The question addressed is at which thickness of a film with (001) faces the mean nearest-neighbour distance of Cu (fcc) comes to 2.535 Å, within 0.001 Å. It is answered with EAM calculations in LAMMPS. Runs are possible only at the following settings: 5.5, 7.3, 9.1 and 10.9 Å.

A first run is made at 7.3 Å and gives 2.539 Å.

The value exceeds the target. Since the direction is not known from a single run, a second run is made at 5.5 Å, giving 2.535 Å.

The target of 2.535 Å is thereby met within the tolerance. No further runs are needed.